Using SIESTA 5.4.2 with PBE, we locate the pressure at which ScAl2 (cubic Laves) reaches a mean nearest-neighbour distance of 2.7613 Å to within 0.0040 Å. The available settings are limited to 0, 3, 6 and 9 GPa.

A first run at 0 GPa gives a value of 2.8382 Å. So far the result is too high. From physics, pressure usually brings the atoms closer together. This points to 3 GPa, and the run gives 2.8089 Å.

The last two runs define a straight line that meets the target at about 7.9 GPa. We therefore calculate at 9 GPa, the nearest option, which gives 2.7595 Å. This value is within the tolerance, which ends the search.